Finding the biaxial strain in the (10-10) plane at which TeO3 (R-3c) reaches a target in-plane stress

Finding the biaxial strain in the (10-10) plane at which the in-plane stress of TeO3 (R-3c) is 2.073 GPa, within 0.400 GPa, took several rMS-RPBEl calculations in VASP, which I describe below. The settings open to us are -1.6, -0.8, +0.8 and +1.6 %, and no other values can be run.

The first setting was +1.6 %, with a result of 3.983 GPa. Since the value was too high and more stretching needs more tensile stress, the sensible next step was +0.8 %. It gave 2.034 GPa. Since this lies within the tolerance, the search was complete after two runs.